Question: which pressure brings the shortest interatomic distance of As (R-3m) to 2.542 Å, within 0.002 Å? Method: PBE+D3(BJ) in the unnamed plane-wave code. Only -2, -1, 0, 0.3, 0.7, 1.5, 3, 7.5 and 10 GPa can be used as settings.

First run: 2.535 Å at 0 GPa. The last result was too low. The choice of the next setting follows from the fact that pressure usually brings the atoms closer together. That setting is -2 GPa. It yields 2.546 Å. A linear estimate from the last two runs puts the target near -1.27 GPa. The run is made at -1 GPa, the closest available setting. The result is 2.541 Å. This is within the tolerance of the target. The search ends.